We look for a mean nearest-neighbour distance of 2.79 Å, within 0.03 Å, among 17 crystals of two elements. Each candidate is calculated separately. The method is mBEEF, the program VASP 6.6.1. Each candidate's mean atomic mass is known in advance. It is listed below.

```
candidate	mean atomic mass (u)
CdSe (wurtzite)	96
SiO2 (P3_221)	20
Ta2P3 (P-6m2)	91
ZnTe (zinc blende)	96
GaAs (zinc blende)	72
Pd3Sn7 (Im-3m)	115
FeCo (CsCl type)	57
Hf2C (CdI2 type)	123
TiW3 (Fm-3m)	150
InPt7 (Fm-3m)	185
Mo2P3 (P-6m2)	57
Nb2P3 (P-6m2)	56
Hf6Ta (I4/mmm)	179
AgRu (CsCl type)	104
Zn2Al3 (P-3m1)	42
CdS (rock salt)	72
OsB2 (P6_3/mmc)	71
```

Earlier results hold a useful hint for crystals of two elements. Those with a higher mean atomic mass tend to have a larger mean nearest-neighbour distance. So the mean atomic mass guides the search.

We begin with OsB2 and obtain 1.95 Å. Too low. We need a higher mean atomic mass, so we take InPt7 (185 u). It gives 2.77 Å. This crystal meets the target of 2.79 Å. The search ends after two runs.